Target mean nearest-neighbour distance search across crystals of space group Pmm2 that contain arsenic

Task: among 8 crystals of space group Pmm2 that contain arsenic, locate one whose mean nearest-neighbour distance lies within 0.020 Å of 2.905 Å. Each candidate gets its own rev-vdW-DF2 calculation in CP2K.

We already have the mean atomic mass of each candidate, listed here:

```
candidate   mean atomic mass (u)
Al4SbAs2P                  51.31
SrCaAsI                    82.38
GaInSbAs                   95.31
Al3InAsP3                  45.45
BaPbAsI                   136.59
AlGaSbAs                   73.35
TaGaCd2As4                 96.90
Ag3As                      99.63
```

Among crystals of space group Pmm2 that contain arsenic, a higher mean atomic mass mostly goes with a larger mean nearest-neighbour distance, according to earlier results. The search uses this to pick candidates.

Starting candidate TaGaCd2As4. Result: 2.518 Å.

That is too low, so we move to a crystal with a higher mean atomic mass: BaPbAsI, at 136.59 u. It gives 3.063 Å.

That is too high, so we move to a crystal with a lower mean atomic mass: Ag3As, at 99.63 u. It gives 2.912 Å.

This crystal fits 2.905 Å, so the search closes after three runs.